We want to find, among 13 crystals that contain zirconium, one whose volume per atom is 9.896 Å³ to within 0.400 Å³. Each candidate is calculated in turn with PBEsol in VASP. For guidance, the table below gives the known mean atomic mass of each candidate.

| candidate | structure | mean atomic mass (u) |
|---|---|---|
| ZrTi4N5 | I4/m | 35.3 |
| Zr2Cu | I4/mcm | 82.0 |
| ZrHfTi2O8 | C2 | 41.1 |
| Zr2SiPb | Pmn2_1 | 104.4 |
| ZrTa5Au2 | P-4m2 | 173.7 |
| ZrCo5RuGe6 | Cmm2 | 71.0 |
| ZrHfTi2N4 | Cm | 52.7 |
| Sr2ZrGeO6 | Fm-3m | 43.5 |
| Zr2HfTaNb4W4 | Pmm2 | 137.4 |
| ZrTiTa2Si4 | Pm | 76.7 |
| BaSrZrHfO6 | P4/mmm | 59.1 |
| Zr2VCN2 | I4mm | 45.6 |
| ZrCu2Bi2 | P-3m1 | 127.3 |

For crystals that contain zirconium, earlier results suggest that the mean atomic mass and the volume per atom mostly rise together, so those with a higher mean atomic mass tend to have a larger volume per atom. This guides the choice. The first candidate is Zr2VCN2, and its volume per atom comes out as 11.152 Å³. Because the result is too high, we choose ZrTi4N5 next, whose mean atomic mass of 35.3 u is lower. Its value is 9.869 Å³. This crystal meets the tolerance, and the search closes after two runs.